One at a time, 11 crystals that contain nitrogen are examined with LDA in Quantum ESPRESSO 7.5 to find a crystal whose effective hole mass comes to 0.9 mₑ, within 0.1 mₑ.

Previous calculations have established the minimum direct gap of all the candidates, which are summarised in the table below.

```
candidate	minimum direct gap (eV)
ZrNCl (R-3m)	2.08
YAlN2 (P3m1)	2.54
LiPN2 (I-42d)	4.42
Al2GaN3 (I-4m2)	3.39
CuPN2 (I-42d)	2.09
AsNO (I2_12_12_1)	2.92
YSc2InN4 (R-3m)	1.45
AlGaInN3 (P2_1)	1.83
Sc2AlIn3N6 (C2/m)	2.62
CaMg2PN (P4/mmm)	0.33
Y2Sc4InN7 (Cm)	0.92
```

Previous results for crystals that contain nitrogen reveal that the minimum direct gap and the effective hole mass tend to rise together, those with a larger minimum direct gap mostly having a larger effective hole mass. This helps to narrow the search.

1. For AlGaInN3, the first crystal examined, the result is 0.5 mₑ.
2. Too low, then. Moving to a larger minimum direct gap leads to YAlN2 (2.54 eV), for which the calculation returns 1.7 mₑ.
3. A linear estimate from the last two results gives a minimum direct gap of about 2.07 eV. ZrNCl is nearest among those left. Its minimum direct gap is 2.08 eV, and it gives 0.9 mₑ.

This crystal is therefore the one sought, and the search ends here.